The aim here is to find at which share of N replaced by C the lattice parameter a of YScGa4N6 (Cm) comes to 5.907 Å, within 0.002 Å. I answer this with PBE calculations in VASP 6.6.1. Calculations can be carried out only at the following settings: 0, 5.56, 8.33 and 16.67 %.

My first run used 8.33 % and gave a value of 5.879 Å.

The result is too low, but one point cannot show the direction of change, so I added a run at 0 %. This gave 5.861 Å.

The last two runs, joined by a straight line, point to about 21.3 %. At 16.67 %, the closest available setting, I obtained 5.907 Å.

This is close enough to 5.907 Å to fall within the tolerance, so no further runs were needed.